**The strain along [111] under uniaxial stress at which Al (fcc) reaches a given transverse strain**

We seek the strain along [111] under uniaxial stress at which Al (fcc) has a transverse strain of 0.6 %, to within 0.1 %, and determine it with PBE calculations in Quantum ESPRESSO. Only a discrete set of settings can be examined here, namely -2, -1, +1 and +2 %.

At -1 %, the starting point, the result is 0.3 %. It helps here to recall that a crystal that is stretched in one direction usually shrinks across it. The value obtained so far is too low, so the next run uses -2 %, on the side this indicates, and yields 0.6 %. That is within the tolerance, and the search stops here.